I wanted to find which of 11 crystals that contain aluminium has a band gap of 1.131 eV, within 0.200 eV, calculating the band gap for one candidate at a time with PBE0 in VASP. Structural relaxation was done separately, with PBE, before these runs.

The candidates and their known mean atomic mass are as follows.

```
candidate    structure  mean atomic mass (u)
Al4Te2SeS           Pm                 59.27
Y2Sc2AlInN6         C2                 41.13
Al2AsP             R3m                 39.96
ScAl2InN4         Pmm2                 33.72
AlInO3        P6_3/mmc                 37.96
Mg2TaAlO6       P4/mmm                 35.25
AlGa6Sb7            Cm                 92.69
YAlO3           I4/mcm                 32.78
YAlO3              R32                 32.78
Al5GaAs5P           Pm                 50.85
Al2SbAs            R3m                 62.66
```

Earlier results for crystals that contain aluminium show that those with a higher mean atomic mass mostly have a smaller band gap. I use this to guide the choice.

My first calculation was for Al4Te2SeS. It gave 2.835 eV.

Since the value exceeds the target, I took AlGa6Sb7, whose mean atomic mass is higher at 92.69 u. The result was 1.187 eV.

With this result inside the tolerance, I have found the crystal, after two runs.